Adjusting strain along [010] under uniaxial stress to reach a target transverse strain in NiSi (Pnma)

The question is: what strain along [010] under uniaxial stress brings the transverse strain of NiSi (Pnma) to 0.20 %, to within 0.04 %? The calculations use PBEsol in VASP. Runs can be done at -1, -0.5, +0.5 and +1 %, and at no other setting.

Run 1 is at +1 % and gives -0.43 %. The next run uses +0.5 % and gives -0.20 %. This choice follows from two facts: the value so far is too low, and a crystal that is stretched in one direction usually shrinks across it. The linear estimate from the last two runs is about -0.37 %. At -0.5 %, the nearest available setting, the result is 0.22 %. The result meets the target of 0.20 % within the tolerance. The search stops here.